**Finding a target substitution energy among sulfur-doped crystals**

Question for this entry: which of the 14 sulfur-doped crystals reaches a substitution energy of 1.3 eV (within 0.1 eV)? Each candidate gets its own r2SCAN calculation in the unnamed plane-wave code.

Listing the change in volume per atom of each candidate, taken from calculations done before:

```
candidate   crystal structure                     defect  change in volume (%)
MgSe                rock salt  S-doped, cell of 54 atoms                -0.522
Si2GeN4                  Imma  S-doped, cell of 28 atoms                 5.273
Cd3TeSe2                 P3m1  S-doped, cell of 54 atoms                -0.432
Nb4VSe8              P6_3/mmc  S-doped, cell of 26 atoms                -0.350
TaP                    I4_1md  S-doped, cell of 36 atoms                -0.195
SrCu4As2                 R-3m  S-doped, cell of 28 atoms                -0.609
Ga4Sb2AsP                  Pm  S-doped, cell of 32 atoms                 0.862
Y3SnC                   Pm-3m  S-doped, cell of 35 atoms                 2.168
Ag4TeSe5                 I4/m  S-doped, cell of 30 atoms                -0.500
InBSbN                    R3m  S-doped, cell of 28 atoms                 3.854
Hf3TiC2N2                P4mm  S-doped, cell of 32 atoms                 2.882
ScInN2                 P4/mmm  S-doped, cell of 32 atoms                 3.536
GaBi              zinc blende  S-doped, cell of 32 atoms                -1.482
Al3CuP2Se2              P-4m2  S-doped, cell of 32 atoms                -0.436
```

Earlier results for sulfur-doped crystals show that those with a larger change in volume per atom mostly have a higher substitution energy. I use this to choose the next candidate. The first candidate is S-doped Ga4Sb2AsP, and its substitution energy comes out as 0.4 eV. That falls short, so I went to a larger change in volume per atom with S-doped Hf3TiC2N2 (2.882 %): 1.2 eV. This is within tolerance, so the search ends here after two runs.